### Tuning the mean nearest-neighbour distance of ZrRu (CsCl type) through the share of Zr replaced by Sc

At which share of Zr replaced by Sc does the mean nearest-neighbour distance of ZrRu (CsCl type) reach 2.7955 Å, within 0.0030 Å? We answer this with calculations using PET-OMAD-S in UPET 0.3.1. Settings in between cannot be run. The allowed settings are 0, 25, 50, 75 and 100 %.

The first run is at 25 %. It gives 2.7808 Å.

The value falls short of the target. A second run is needed to see the trend. At 75 % we get 2.7514 Å.

A straight line through the last two runs reaches the target at about 0 %. The nearest available setting is 0 %. It gives 2.7968 Å.

The result agrees with 2.7955 Å within the tolerance. The search ends after three runs.